Consider As2Se3 (single layer). Calculations with HSEsol in VASP are used to find the share of Se replaced by S at which its band gap equals 2.708 eV, to within 0.030 eV. We start from structures that had already been relaxed with PBE. We are restricted to the settings 0, 33.3, 50, 83.3 and 100 %, and no other runs can be performed.

At 0 %, the starting point, the result is 2.564 eV. The value from the first run, made at an extreme setting, is too low. Because no setting lies further out on that side, the search must turn toward the others, and the next run, with 50 %, gives 2.840 eV. The straight line through the two latest runs meets the target at about 26 %. Taking the nearest available setting, 33.3 %, we find 2.714 eV. That is close enough to 2.708 eV to meet the tolerance, and the search is therefore finished.